Our aim was to locate the strain along [0001] under uniaxial stress at which ZnCd4TeSe4 (R3m) has a density of 5.222 g/cm³, allowing a deviation of 0.004 g/cm³, and we did this through a series of PBE calculations in SIESTA 5.4.2. The set of settings we were able to run comprises -2, -1, 0, +1 and +2 % and nothing else.

The first run, at 0 %, gave 5.246 g/cm³.

Since stretching a crystal usually lowers its density, and the value found so far was too high, the search shifted to +1 %, where the result was 5.225 g/cm³. The result matches the target of 5.222 g/cm³ within the tolerance, and with two runs made the search was finished.